One candidate at a time, TPSS calculations in VASP 6.6.1 give the band gap of 15 crystals that contain germanium, until one reaches 1.6 eV within 0.1 eV. Before the calculations, each structure was relaxed with PBE. Each candidate's mean atomic mass is already available, as listed below.

```
candidate         mean atomic mass (u)
GeSn2N4 (Pm)                        52
Ge3Sn (P3m1)                        84
CoNi2Ge6 (P-3m1)                    68
Ni4Si3Ge (R3)                       49
Si3GeO8 (C2/m)                      24
Ge3N4 (I-43d)                       39
HgGeAsN (P3m1)                      91
HfGeO4 (P-4m2)                      53
GeO2 (rutile)                       35
Si3GeC2 (P3m1)                      30
TiNiGe (P4/nmm)                     60
Hf2GeO6 (Immm)                      58
GeSnTeSe (Cm)                       99
Y2SiGeO7 (Pm)                       36
Ge5Sn (Imm2)                        80
```

In crystals that contain germanium, earlier results link a higher mean atomic mass mostly to a smaller band gap. This trend guides which candidate comes next. First, CoNi2Ge6 is calculated: 0.0 eV. This is too low, so a crystal with a lower mean atomic mass is next: Ge3N4, at 39 u. It gives 1.6 eV. This is within tolerance of the target, 1.6 eV, so this crystal is the one sought. The search took two runs.